Crystals that contain ruthenium: a search by maximum instantaneous d-shell moment

Which of 10 crystals that contain ruthenium has a maximum instantaneous d-shell moment of 2.107 μB, within 0.020 μB? I calculate the maximum instantaneous d-shell moment with PBEsol+DMFT in w2dynamics, one candidate at a time. All calculations start from structures relaxed with another method, PBEsol. The DMFT results are for the paramagnetic state at 600 K. Earlier calculations give the maximum lasting d-shell moment for each candidate, as listed here.

```
candidate            max. lasting moment of a d shell (μB)
FeRu7 (Fm-3m)                                          1.0
Ba2SrRuO6 (R-3)                                        1.5
Al4Co3Ni2Ru3 (P2/m)                                    0.4
GaRu3Ge2 (P6/mmm)                                      0.3
RuSn (P6/mmm)                                          0.4
Al2Ru5 (R-3m)                                          0.9
Ru3As (Pm-3n)                                          0.3
Ni2Pt12Ru (I4/m)                                       0.4
Ba2LaRuO6 (R-3)                                        2.4
AgRu (CsCl type)                                       0.5
```

In earlier results for crystals that contain ruthenium, the maximum lasting d-shell moment and the maximum instantaneous d-shell moment mostly rise together: a larger maximum lasting d-shell moment usually means a larger maximum instantaneous d-shell moment. I let this guide the search.

For GaRu3Ge2, the first candidate, I get a maximum instantaneous d-shell moment of 1.498 μB.

Too low. The next candidate should have a larger maximum lasting d-shell moment, so I pick Ba2SrRuO6 (1.5 μB), which gives 2.105 μB.

The result for Ba2SrRuO6 is 2.105 μB, which meets the target. I stop here after two runs.